**Setting the in-plane stress of Si2GeC (P-4m2) through the biaxial strain in the (001) plane**

The task was to find, by calculation with PBE in GPAW, the biaxial strain in the (001) plane at which Si2GeC (P-4m2) has an in-plane stress of -3.677 GPa within 0.300 GPa. Keep in mind that we can run it at -2, -1, +1 and +2 %, and at no other setting.

I started at -1 %, which gave -2.223 GPa.

The value so far is too high. Since more stretching needs more tensile stress, the next setting belongs on the side that corrects this, so I tried -2 %, which gives -3.845 GPa.

That meets the target within the tolerance, so there was no need to go further. In all, the search used two runs.

Interpolating between the runs, exactly -3.677 GPa would be reached at about -1.90 %.